### Which of the crystals that contain zirconium has the wanted minimum direct gap?

Among 8 crystals that contain zirconium, we look for one with a minimum direct gap of 1.29 eV, within 0.03 eV. The minimum direct gap is calculated with optB88-vdW using CP2K, for one candidate after another. The crystal structures were relaxed beforehand with r2SCAN+D3(BJ), a different method from the one used for these values.

The following table lists the candidates together with their mean atomic mass, which is already known.

| candidate | structure | mean atomic mass (u) |
|---|---|---|
| ZrSe2 | R-3m | 83 |
| ZrO2 | R-3m | 41 |
| ZrS2 | R-3m | 52 |
| Zr2HfS6 | P-3m1 | 61 |
| ZrHf2TiSe8 | P2 | 94 |
| ZrHf2SeS5 | P3m1 | 76 |
| ZrSe3 | P2_1/m | 82 |
| ZrHf2Te2S4 | C2/m | 92 |

Since earlier results for crystals that contain zirconium show that a higher mean atomic mass mostly goes with a smaller minimum direct gap, we can use the mean atomic mass to guide the choice.

First we calculate ZrHf2TiSe8 and obtain 0.32 eV. That is too low, so the next candidate should have a lower mean atomic mass: ZrHf2SeS5, at 76 u. It gives 1.12 eV. Below the target: a lower mean atomic mass is needed, and Zr2HfS6, at 61 u, gives 1.52 eV. After three runs, it is worth taking stock. The rule behind the search, together with the values computed so far, places the wanted mean atomic mass between 61 u and 76 u. None of the candidates left to try has a value in that interval, so the search stops at this point. Of the crystals computed, ZrHf2SeS5 came closest, at 1.12 eV.